# Hunting for a particular formation energy among crystals of space group P4mm

Among 15 crystals of space group P4mm, is there one whose formation energy comes to -1.103 eV/atom, within 0.060 eV/atom? The formation energy of each candidate is worked out in turn, using rev-vdW-DF2 in VASP 6.6.1. Each candidate comes with a known mean atomic mass, listed here:

```
candidate	mean atomic mass (u)
CrSbO3	44.4
Zn4Te3Se	90.4
GeSnO2	55.8
LiSbO2	40.2
Zn3CuGe2O6	41.7
ZnCdSe2	83.9
AgSn2SbBr8	92.2
FeSbO3	45.1
Zn3Sn5O8	57.4
CuSnO2	53.6
MgSnO3	38.2
ScBiO3	60.4
GeSn5O6	63.5
Zn2CdPbO4	64.3
CoRhSb2O6	50.1
```

Among crystals of space group P4mm, a higher mean atomic mass has usually gone hand in hand with a higher formation energy. That pattern steers the search.

The search opens with CuSnO2, and the result is -0.960 eV/atom. To bring the value down, the next choice has a lower mean atomic mass: CoRhSb2O6, at 50.1 u, giving -1.001 eV/atom. From the last two results, the linear estimate is a mean atomic mass of about 41.4 u. Zn3CuGe2O6 comes nearest among those not yet tried, with 41.7 u, and gives -1.064 eV/atom. This crystal is the one the search set out to find.